At which strain along [010] under uniaxial stress does the volume per atom of Hf4CdPd (C2/m) reach 20.572 Å³, within 0.010 Å³? Calculations with PBE in the unnamed code answer this. Calculations can be done at -3, -2, -1 and 0 % and at no other setting.

A first calculation at 0 % yields 20.795 Å³. It is known that stretching a crystal usually gives it more volume. With the current value too high, the search continues at -2 %, which yields 20.653 Å³. A straight line through the two latest results crosses the target near -3.1 %. The closest available setting is -3 %, and it yields 20.572 Å³. The result lies close enough to 20.572 Å³, so the search stops after three runs.